**Maximum zone-centre phonon frequency without LO shift across crystals of three elements: finding a match to the target**

Among 8 crystals of three elements, I looked for one with a maximum zone-centre phonon frequency without LO shift of 732 cm⁻¹ (within 20 cm⁻¹), calculating the candidates one after another with MACE-MPA-0 in MACE 0.3.16. For all candidates the mean atomic mass is known in advance, as shown in the following table.

| candidate | mean atomic mass (u) |
|---|---|
| AlCo2Mo (Heusler) | 60.20 |
| ZrNiSi2 (Pmn2_1) | 51.52 |
| CdHg2S3 (Imm2) | 101.63 |
| CsNaSe (half-Heusler) | 78.29 |
| MgZn3Se4 (Pmm2) | 67.04 |
| Si2GeSn (P3m1) | 61.88 |
| BaBe3O4 (P-62c) | 28.55 |
| CoNi3Pd2 (C2) | 74.64 |

Since earlier results for crystals of three elements show that a higher mean atomic mass mostly comes with a lower maximum zone-centre phonon frequency without LO shift, that relation is used to decide which candidate to try.

The search begins with AlCo2Mo, for which the maximum zone-centre phonon frequency without LO shift is 312 cm⁻¹.

Being too low, this calls for a candidate with a mean atomic mass that is lower. BaBe3O4, at 28.55 u, gives 875 cm⁻¹.

As the result lies above the target, the search continues with ZrNiSi2, where the mean atomic mass is higher at 51.52 u, and obtains 373 cm⁻¹.

Going by the results so far and the rule that guided the search, the crystal we want should have a mean atomic mass somewhere between 28.55 u and 51.52 u, but none of the candidates still untried falls in that range. The closest result came from BaBe3O4, at 875 cm⁻¹, so this is where the search ends after three runs.